Using SevenNet 0.13.0 with SevenNet-0, we change the pressure for TaNbO4 (Cmmm) until its lattice parameter b lies within 0.01 Å of 7.05 Å. Calculations are limited to the settings 0, 3, 6, 9 and 12 GPa.

Starting point: 0 GPa, giving 7.07 Å. So far the result is too high, and pressure usually shortens the lattice parameters. The search therefore moves to 6 GPa and obtains 7.02 Å.

A straight line through the last two results points to roughly 2.4 GPa. We take 3 GPa, the nearest setting available, and get 7.05 Å. The result is close enough to 7.05 Å, and the search ends here.